**Finding the share of S replaced by Te that gives CdS (wurtzite) the right Debye temperature**

The aim here is to find the share of S replaced by Te at which the Debye temperature of CdS (wurtzite) reaches 167.81 K, within 3.00 K. Calculations with PBEsol in VASP 6.6.1 provide the answer. Because runs can only be performed at 0, 25, 50, 75 and 100 %, the question comes down to choosing among these settings.

The first run, at 50 %, gives 176.37 K. That is too high, but a single run does not reveal which way to go, so a second run follows at 0 %. It gives 216.46 K.

The last step went the wrong way, so the next run is made on the other side, at 75 %. It gives 166.86 K. That falls inside the tolerance, which brings the search to a close.